# Which of the point defects in crystals that contain nitrogen has the wanted substitution energy

Here are 14 point defects in crystals that contain nitrogen. We want one whose substitution energy comes to 1.37 eV, within 0.20 eV. Candidates are calculated one after another with PBEsol in VASP 6.6.1.

Each candidate's change in volume per atom is already known from past calculations. The table gathers them in one place.

| candidate | crystal structure | defect | change in volume (%) |
|---|---|---|---|
| Zr2HfN3 | P-3m1 | Ta-doped, cell of 24 atoms | −1.090 |
| HfTi2N3 | I4/mmm | B-doped, cell of 30 atoms | 1.257 |
| Sn3N4 | P6_3/m | Al-doped, cell of 28 atoms | −2.341 |
| GaAlN2 | Pm | C-doped, cell of 24 atoms | 1.194 |
| Ti2N | I4_1/amd | Cl-doped, cell of 30 atoms | 3.044 |
| ScInN2 | R-3m | Ge-doped, +1.2% biaxial strain in the (0001) plane, cell of 28 atoms | 2.791 |
| HfNbN2 | P-6m2 | C-doped, cell of 36 atoms | 0.322 |
| Nb2MoN3 | P-6m2 | Ta-doped, cell of 24 atoms | 0.040 |
| W4MoN5 | P-6m2 | C-doped, cell of 40 atoms | 0.132 |
| ScAl2InN4 | I-4 | Pb-doped, −1% biaxial strain in the (001) plane, cell of 32 atoms | 1.137 |
| MgGePb2N4 | I-4 | Li-doped, cell of 32 atoms | −0.943 |
| Zr3HfCN3 | P3m1 | F-doped, cell of 32 atoms | 0.173 |
| Sc3InN4 | R-3m | Zn-doped, cell of 32 atoms | −1.209 |
| TiCrN2 | P4/mmm | Co-doped, cell of 32 atoms | 0.101 |

In earlier results for point defects in crystals that contain nitrogen, those with a larger change in volume per atom mostly had a higher substitution energy. This rule shapes which candidate comes next. Starting with Cl-doped Ti2N, we get 4.19 eV. This is above the target. A candidate with a smaller change in volume per atom should help, and C-doped GaAlN2 has one, at 1.194 %. Its result is 3.76 eV. The result is too high. The next pick is Li-doped MgGePb2N4, with a smaller change in volume per atom of −0.943 %. It returns 1.02 eV. The result is too low. The next pick is Co-doped TiCrN2, with a larger change in volume per atom of 0.101 %. It returns 1.36 eV. This crystal is the one the search was looking for.